The task is to find, among 8 crystals of space group R-3m, a crystal with a maximum zone-centre phonon frequency without LO shift of 943.28 cm⁻¹, to within 10.00 cm⁻¹, calculating one candidate at a time with SevenNet-l3i5+D3(BJ) in SevenNet 0.13.0. The earlier calculations give us the bulk modulus of every candidate, as the table shows:

| candidate | bulk modulus (GPa) |
|---|---|
| Si5PbN8 | 233 |
| Sc4GaN5 | 208 |
| Sc3Zn2AlO8 | 158 |
| HfSi5N8 | 301 |
| Sc4InN5 | 199 |
| ScAuO2 | 138 |
| Sc4AlN5 | 212 |
| Mg4ZnO5 | 154 |

We lean on earlier results for crystals of space group R-3m here, which show that those with a higher bulk modulus mostly also have a higher maximum zone-centre phonon frequency without LO shift. Beginning with Si5PbN8, we get a maximum zone-centre phonon frequency without LO shift of 904.91 cm⁻¹. We're below the target, so we pick HfSi5N8, whose bulk modulus of 301 GPa is higher. That gives 941.96 cm⁻¹. That matches the target of 943.28 cm⁻¹, so this is the crystal the search was after.